Below, the share of Se replaced by S is varied for Bi2Se3 (R-3m) until its mean nearest-neighbour distance lies within 0.0060 Å of 2.8613 Å. The calculations were done in the unnamed plane-wave code with PBE+D3(BJ). Keep in mind that runs exist for 0, 16.7, 50, 83.3 and 100 % only.

A first calculation at 83.3 % yields 2.7857 Å.

The result is below the target. A single run does not tell us the direction, so a second one follows at 100 %, giving 2.7777 Å.

That moved away from the target, so we turn around and try 50 %, which gives 2.8105 Å.

We are closer but not yet there, so the next run goes further, to 0 %, and gives 2.9038 Å.

A linear estimate from the last two runs puts the target near 23 %. We use the closest available setting, 16.7 %, and get 2.8612 Å.

With this result the target of 2.8613 Å is met, and the search ends.